## Matching a required ionisation energy within a set of films with (100) faces

An ionisation energy of 7.53 eV, with a tolerance of 0.10 eV, is to be found among 12 films with (100) faces. Each candidate is calculated separately with HSE06@PBE in GPAW. Structural relaxation was done separately with PBEsol, and the relaxed structures were used as input. Values of band gap known from earlier calculations are listed below for each candidate:

| candidate | crystal structure | film | band gap (eV) |
|---|---|---|---|
| ZnCd2SeS2(100) | Imm2 | 4.1 Å | 3.2 |
| Ga3AsP2(100) | Imm2 | 3.9 Å | 2.4 |
| LiGaS2(100) | Pmn2_1 | 17.1 Å | 3.2 |
| Al2BP3(100) | I-4m2 | 7.2 Å | 1.0 |
| MgGeO3(100) | Pnma | 5.1 Å | 3.8 |
| LaNbSi2O8(100) | I-4m2 | 6.9 Å | 4.5 |
| ZnSiN2(100) | Pna2_1 | 5.2 Å | 3.6 |
| CdPb3Te4(100) | C2/m | 7.3 Å | 0.8 |
| Al3In2P5(100) | Imm2 | 6.0 Å | 1.1 |
| RbLiS(100) | P4/nmm | 13.1 Å | 3.2 |
| YTaO4(100) | P2_1 | 10.2 Å | 4.9 |
| Ba2CdAs2(100) | Cmc2_1 | 4.6 Å | 1.6 |

Previous results on films with (100) faces were used as a guide. For these, a larger band gap has mostly been accompanied by a higher ionisation energy.

1. The search begins with Al3In2P5(100). Its ionisation energy comes out as 5.87 eV.
2. The value is too low. A candidate with a larger band gap, Ga3AsP2(100) at 2.4 eV, was calculated next and yields 5.89 eV.
3. This is too low, so a crystal with a larger band gap is taken next: MgGeO3(100), with a band gap of 3.8 eV. It gives 7.55 eV.

The search therefore stops here, since this is the crystal that was sought.